The aim is to identify which of 9 crystals of space group I4mm has a minimum direct gap of 0.72 eV, within 0.04 eV. The minimum direct gap is calculated for one candidate at a time, using optB88-vdW in SIESTA. Values of the mean nearest-neighbour distance from earlier calculations are available for each candidate and are shown in the table below.

| candidate | mean nearest-neighbour distance (Å) |
|---|---|
| TaSbO5 | 1.9147 |
| WSnO5 | 1.8740 |
| ZrWO5 | 1.8826 |
| TaVO5 | 1.8126 |
| HfMoO5 | 1.8725 |
| ZnPb3O4 | 2.1662 |
| TiWO5 | 1.8591 |
| Ca4BiPO | 2.6018 |
| TaNbO5 | 1.9185 |

Earlier results for crystals of space group I4mm show that those with a larger mean nearest-neighbour distance mostly have a larger minimum direct gap. This relation is used to guide the choice of candidates.

Starting with ZrWO5, the result obtained is 1.32 eV.

As the result is too high, a candidate with a smaller mean nearest-neighbour distance is taken next. For TaVO5 (1.8126 Å), the calculation gives 0.16 eV.

A straight line through the last two results places the target at a mean nearest-neighbour distance of about 1.8464 Å. Of the remaining candidates, TiWO5 comes closest, at 1.8591 Å, and gives 0.70 eV.

This crystal is therefore the one sought, and the search ends after three runs.